# A target maximum atomic spin moment among crystals that contain nickel

Target: a maximum atomic spin moment of 1.6 μB, within 0.1 μB. Candidates: 9 crystals that contain nickel. Each is calculated in turn with PBEsol, using VASP. Known mean nearest-neighbour distances of the candidates, from earlier calculations:

| candidate | structure | mean nearest-neighbour distance (Å) |
|---|---|---|
| Fe4Ni3 | I4mm | 2.4385 |
| FeCo2NiB4 | Amm2 | 1.9459 |
| FeNi | I4_1/amd | 2.4764 |
| FeNiPt2 | Pmm2 | 2.6148 |
| CoNi2Pt3Si3 | I-4m2 | 2.3967 |
| Li2NiCuO4 | Imma | 1.9420 |
| Ni2SeO | P4/mmm | 2.2709 |
| Mn2Fe3Ni | P4/mmm | 2.3973 |
| Cs2NiO2 | I4/mmm | 2.2194 |

For crystals that contain nickel, a larger mean nearest-neighbour distance has mostly gone with a larger maximum atomic spin moment in earlier results, and the choice follows this.

The first candidate is CoNi2Pt3Si3. Its maximum atomic spin moment comes out as 0.2 μB.

Too low, so next a crystal with a larger mean nearest-neighbour distance: FeNiPt2, at 2.6148 Å. It gives 3.0 μB.

A linear estimate puts the target at a mean nearest-neighbour distance of about 2.5057 Å. FeNi, at 2.4764 Å, is the nearest remaining candidate and gives 2.5 μB.

The value exceeds the target, so the choice moves to a smaller mean nearest-neighbour distance. Mn2Fe3Ni (2.3973 Å) gives 2.1 μB.

All four runs are done, and none gives the wanted crystal. By the search rule and the results, its mean nearest-neighbour distance should be between 2.3967 Å and 2.3973 Å, but no untried candidate falls there. The closest result was 2.1 μB, for Mn2Fe3Ni.